# Search among crystals that contain ruthenium for a target volume per atom

Question: which of 9 crystals that contain ruthenium has a volume per atom of 14.474 Å³, within 0.100 Å³? The volume per atom is calculated with PBE in VASP, one candidate at a time.

The mean atomic mass is known for all candidates and is given here.

| candidate | mean atomic mass (u) |
|---|---|
| AlCoRuSn (P4mm) | 76 |
| La2Mn9Ru5 (I-42m) | 80 |
| RuRe (CsCl type) | 144 |
| Ti2Cu3RuW2 (I4mm) | 94 |
| RuW3 (P2/m) | 163 |
| CoRu4 (P-3m1) | 93 |
| Ru2Ge3 (I4/mmm) | 84 |
| Nb3Ru2C2N3 (Amm2) | 55 |
| Ba2TiRuO6 (C2/m) | 52 |

Earlier results for crystals that contain ruthenium show that a higher mean atomic mass mostly goes with a larger volume per atom. This guides the choice. First candidate: Nb3Ru2C2N3, with 10.642 Å³. That is too low. So the next candidate has a higher mean atomic mass: RuRe, with 144 u. It gives 14.680 Å³. Too high, so the search moves to a lower mean atomic mass. Ti2Cu3RuW2 has 94 u and gives 14.512 Å³. This crystal meets the target. Done.